Finding the pressure at which AlRh (CsCl type) reaches a target volume per atom

Here the pressure is varied until the volume per atom of AlRh (CsCl type) comes to 12.81 Å³, allowing 0.02 Å³ either way. Each run is an LDA calculation in SIESTA. Runs can be set up at 0, 1.5, 3 and 6 GPa, but not at any setting other than these.

The first run, at 6 GPa, gives 12.56 Å³. The value so far is too low. Since pressure lowers the volume per atom, the next setting to try is 1.5 GPa, which gives 12.81 Å³. That counts as a match for the target, and the search is finished after two runs.